Using PBE in VASP 6.6.1, I searched for the pressure that brings the volume per atom of Cu2Te (antifluorite) to 17.732 Å³, within 0.090 Å³. Runs can be done at 0, 3, 6 and 9 GPa and at no other setting.

My first run was at 6 GPa. It gave 18.261 Å³.
The value so far is too high. Since pressure lowers the volume per atom, I moved to 9 GPa, which gave 17.760 Å³.
Since this lies within the tolerance, no further runs were needed. The search took two runs in total.